The aim is a volume per atom of 27.38 Å³ for Si5Pb3 (Pmm2), within 0.05 Å³. The biaxial strain in the (001) plane required is searched for with r2SCAN in the unnamed plane-wave code. Calculations are available for -2, -1, 0, +1 and +2 % only.

The search is started at 0 %, which gives 26.85 Å³.

It is known that stretching a crystal usually gives it more volume. As the current value is too low, +2 % is run next and gives 27.39 Å³.

This is within the tolerance, and the search is ended.

An interpolation between the runs gives about +1.96 % as the setting for exactly 27.38 Å³.